The search runs over 12 crystals that contain hafnium. The target linear thermal expansion coefficient at 300 K is 6.5 ×10⁻⁶/K, within 0.2 ×10⁻⁶/K. One candidate at a time gets a PBEsol calculation in VASP.

Here is the formation energy of each candidate. We know these from earlier calculations.

| candidate | formation energy (eV/atom) |
|---|---|
| HfNb3C4 (Pm-3m) | −0.75 |
| HfS2 (P2_1/c) | −1.55 |
| HfPd2 (I4/mmm) | −0.82 |
| Hf3Ge (Pm-3n) | −0.28 |
| ZrHf3N4 (P4/mmm) | −1.97 |
| HfSnTe4 (I-4) | −0.19 |
| ZrHfGe2 (P4/mmm) | −0.73 |
| HfN (rock salt) | −1.98 |
| HfNi (Cmcm) | −0.53 |
| HfNi2 (cubic Laves) | −0.51 |
| HfFeSi (Pnma) | −0.86 |
| ZrHf3N4 (Pm-3m) | −1.97 |

For crystals that contain hafnium, a higher formation energy mostly goes with a larger linear thermal expansion coefficient at 300 K. That is what earlier results show. So it guides which candidate we pick.

We start with HfNi2. The result is 12.5 ×10⁻⁶/K. The result is too high, so the next formation energy should be lower. HfN has −1.98 eV/atom. It gives 6.0 ×10⁻⁶/K. Below target. We go to ZrHf3N4 (P4/mmm), with its higher formation energy of −1.97 eV/atom, and get 6.1 ×10⁻⁶/K. The result is too low, so the next formation energy should be higher. HfS2 has −1.55 eV/atom. It gives 6.4 ×10⁻⁶/K. This is close enough to 6.5 ×10⁻⁶/K. So this crystal is the one we wanted.